The question is which biaxial strain in the (0001) plane gives GaSe (R3m) a band gap of 1.58 eV, allowing a deviation of 0.03 eV. I answer it with the unnamed code, at the PBEsol0 level. Before these calculations I relaxed the crystal structures with a different method, PBE+D3(BJ). Only the settings -0.75, 0, +0.75 and +1.5 % are open to calculation.

The run at +0.75 % comes first and gives 1.83 eV.
Too high. To find the direction I need a second point, and at -0.75 % I obtain 2.28 eV.
Drawing a straight line through the two latest results, I expect the target at roughly +1.58 %. The nearest setting I can use is +1.5 %. It gives 1.60 eV.
The result 1.60 eV at +1.5 % lies close enough to 1.58 eV, and I stop here, having made three runs.